Strain along [0001] under uniaxial stress needed for the target uniaxial stress of Ta3Nb3Ge2 (R32)

This report tracks a search for the strain along [0001] under uniaxial stress that brings the uniaxial stress of Ta3Nb3Ge2 (R32) to 2.31 GPa within 0.20 GPa, using PBEsol in GPAW. Runs are possible only at -1.5, -0.75, +0.75 and +1.5 %.

The first result, at −1.5 %, is −2.36 GPa.

The value so far is too low. Since more stretching needs more tensile stress, the next run used +0.75 %, which gave 1.22 GPa.

A straight line through the last two runs reaches the target at about +1.44 %. The nearest available setting, +1.5 %, gives 2.40 GPa.

That lies within tolerance of the target of 2.31 GPa. The search ends after three runs.

All runs described above, in the order made:

```
strain (%)  uniaxial stress (GPa)
−1.5                        −2.36
0.75                         1.22
1.5                          2.40
```